The question is at which biaxial strain in the (111) plane the in-plane stress of ZnSe (zinc blende) reaches -2.727 GPa, within 0.300 GPa, and PBEsol calculations in VASP are used to find it. We can run the calculation at -2, -1, +1 and +2 % and at no other setting.

At -1 %, the first result is -1.361 GPa. At this point the result is too high. We know that more stretching needs more tensile stress, so the search moves to -2 %, and that run gives -2.775 GPa. That is within the tolerance of the target, so the search stops here. If the value is to be -2.727 GPa exactly, interpolation between the runs gives about -1.97 %.